# The minimum direct gap of Al2GaBAs4 (P-42m) as a function of biaxial strain in the (001) plane

The question here concerns Al2GaBAs4 (P-42m): for what biaxial strain in the (001) plane is its minimum direct gap equal to 1.263 eV, within 0.030 eV? I address it with LDA, as implemented in SIESTA. Before these calculations, I relaxed the structures with a different method, PBEsol. The available data are limited to the settings -1.2, 0, +1.2 and +2.4 %.

At 0 %, the starting point, the result is 1.046 eV. This is too low. Since one run does not tell me in which direction to move, I made a second run at +1.2 %, which gives 0.834 eV. The straight line through the previous two results meets the target near -1.2 %. I chose -1.2 % as the closest setting and obtained 1.253 eV. The result falls within the tolerance, and three runs were enough to reach it.

For reference, I collect every run from this section in the following table, in the order in which they were carried out.

| strain (%) | minimum direct gap (eV) |
|---|---|
| 0 | 1.046 |
| 1.2 | 0.834 |
| -1.2 | 1.253 |